**Finding the pressure that gives Si5Ge2Sn (P3m1) its wanted density**

The aim is to find the pressure at which Si5Ge2Sn (P3m1) attains a density of 4.02 g/cm³, to within 0.01 g/cm³. Calculations with r2SCAN in VASP provide the answer. Runs are available at 0, 2, 4 and 6 GPa and at no other settings.

The first run, at 2 GPa, gives 3.85 g/cm³.

The search now has a value that is too low. Because pressure raises the density, it turns to 6 GPa, and this run produces 4.01 g/cm³.

This meets the target of 4.02 g/cm³ within the tolerance, so no further runs are needed.